Among 12 films that contain cobalt, one with a net spin moment per atom of 1.6 μB to within 0.1 μB was sought. Candidates were calculated one at a time with r2SCAN in VASP. Structural relaxation had been carried out separately with PBE, prior to the calculations reported here. Listed below is the density of states near the Fermi level for each candidate, as known from earlier calculations.

| candidate | crystal structure | film | DOS within 0.2 eV of the Fermi level (states/eV per atom) |
|---|---|---|---|
| Al2CoRh(110) | P4/mmm | 8.3 Å | 0.329 |
| CoNi3Pd2(010) | Amm2 | 3.7 Å | 0.952 |
| Co2Ir4P3(111) | – | 10 Å, Co at the surface | 0.583 |
| Co5Ru(001) | P2/m | 18.6 Å | 0.791 |
| Fe3Co2Pt(110) | P4/mmm | 7.8 Å | 0.609 |
| Co2PtRuSi4(100) | – | 9 Å, Pt at the surface | 0.350 |
| Co3Ni2PtIr2(100) | – | 10 Å, Pt at the surface | 0.932 |
| CoAuSe4(010) | P2_1/c | 12.0 Å | 0.449 |
| AlCo3Ni2Ir2(100) | – | 10 Å, Al at the surface | 0.925 |
| Al2CoPt(110) | P4/mmm | 8.5 Å | 0.342 |
| FeCoNi2(110) | Pmm2 | 4.1 Å | 0.826 |
| CoNiCu(010) | Imm2 | 3.6 Å | 0.659 |

In earlier results for films that contain cobalt, a higher density of states near the Fermi level usually came with a larger net spin moment per atom. Candidates were selected with this in mind.

The first candidate is Al2CoRh(110), with a calculated net spin moment per atom of 0.1 μB. Since the value is below the target, the next choice is FeCoNi2(110), whose density of states near the Fermi level is higher at 0.826 states/eV per atom. The result is 1.6 μB. Because this result lies within the tolerance, this crystal is the one sought, identified after two runs.